To locate the pressure giving a minimum direct gap of 1.097 eV (within 0.010 eV) for ZrPbSeO2 (P4/mmm), a series of PBE calculations was run in CP2K. The grid of settings comprised 0, 3, 6 and 12 GPa only.

A first calculation was made at 0 GPa and gave 1.147 eV. Since the result from the extreme setting used first was too high, all remaining candidates lay on one side of it. The run with 6 GPa followed and yielded 1.048 eV.

A linear estimate from the last two runs placed the target near 3.0 GPa, so the next run was made at 3 GPa, the closest available setting. It gave 1.098 eV. With this result inside the tolerance, the search ended.